We looked for a crystal among 15 crystals that contain oxygen whose bulk modulus is 116 GPa, within 7 GPa, calculating one candidate at a time using PET-OMAD-S in UPET 0.3.1. Earlier calculations give the following values of volume per atom for the candidates.

```
candidate  structure  volume per atom (Å³)
SrCaO2        P4/mmm                  15.3
Hf4C3O          Cmmm                  12.1
TiSiO4         F-43m                  20.6
Sr3PbO         Pm-3m                  26.8
MgZnW2O8          P2                  11.0
SiGe3O8         Immm                   9.0
YTaO4           P2/c                  12.1
WMo2O9         P-3m1                  13.7
BiAsO4        I4_1/a                  12.7
Li6MoSiO8         Pm                  10.5
GaHO2         Pmn2_1                   7.9
YCuO2           R-3m                  15.0
V2ZnCdO7          C2                  12.9
NaLiCrO4        Cmcm                  12.5
AlGa3O6           R3                   9.4
```

The choice is guided by earlier results for crystals that contain oxygen. In these, crystals with a larger volume per atom mostly have a lower bulk modulus. A first calculation for Hf4C3O yields a bulk modulus of 229 GPa. Above the target, so the search turns to a larger volume per atom. For TiSiO4, with a volume per atom of 20.6 Å³, the result is 112 GPa. The search is finished: this is the crystal that was sought, found after two runs.